**Which of the films that contain cobalt has the net spin moment per atom we are after?**

Out of 11 films that contain cobalt, which one comes to a net spin moment per atom of 1.02 μB, within 0.04 μB? We check the candidates one after another with PBE in SIESTA 5.4.2.

The table below collects the mean nearest-neighbour distance of each candidate, taken from earlier calculations.

```json
[
  {"candidate": "Co2Ni2Cu(001)", "crystal structure": "–", "film": "12 Å, Co at the surface", "mean nearest-neighbour distance (Å)": 2.429},
  {"candidate": "AlCoNi3Pt(100)", "crystal structure": "–", "film": "13 Å, Al at the surface", "mean nearest-neighbour distance (Å)": 2.502},
  {"candidate": "AlCoNi(11-20)", "crystal structure": "P3m1", "film": "5.2 Å", "mean nearest-neighbour distance (Å)": 2.399},
  {"candidate": "AlCo2Ni(100)", "crystal structure": "I4/mmm", "film": "5.3 Å", "mean nearest-neighbour distance (Å)": 2.472},
  {"candidate": "Co2Pd3(001)", "crystal structure": "–", "film": "10 Å, Co at the surface", "mean nearest-neighbour distance (Å)": 2.590},
  {"candidate": "CoCu2(001)", "crystal structure": "I4/mmm", "film": "22.0 Å", "mean nearest-neighbour distance (Å)": 2.494},
  {"candidate": "CoNi3PdPt(100)", "crystal structure": "–", "film": "13 Å, Pd at the surface", "mean nearest-neighbour distance (Å)": 2.515},
  {"candidate": "HfCoSi(110)", "crystal structure": "–", "film": "8 Å, Co at the surface", "mean nearest-neighbour distance (Å)": 2.385},
  {"candidate": "Hf2CoNiSi2(110)", "crystal structure": "–", "film": "8 Å, Ni at the surface", "mean nearest-neighbour distance (Å)": 2.401},
  {"candidate": "AlCo2Ru(110)", "crystal structure": "–", "film": "8 Å, Ru at the surface", "mean nearest-neighbour distance (Å)": 2.451},
  {"candidate": "Co3PdPt2(110)", "crystal structure": "–", "film": "11 Å, Pd at the surface", "mean nearest-neighbour distance (Å)": 2.576}
]
```

Previous results give us a rule of thumb for films that contain cobalt. When their mean nearest-neighbour distance is larger, their net spin moment per atom is mostly larger too, and this guides the choice. We start with AlCo2Ni(100), which comes out at 0.82 μB. That falls short of the target, which points to a larger mean nearest-neighbour distance. The choice is AlCoNi3Pt(100), with a mean nearest-neighbour distance of 2.502 Å, and it comes out at 0.57 μB. The result for AlCoNi3Pt(100) moved away from the target, against the rule of thumb, so the mean nearest-neighbour distance is not all that counts. The search goes on. Since the value falls short, we look for a larger mean nearest-neighbour distance and choose Co2Pd3(001), with 2.590 Å. Its result is 1.00 μB. That matches the target of 1.02 μB, so this crystal is the one the search was after.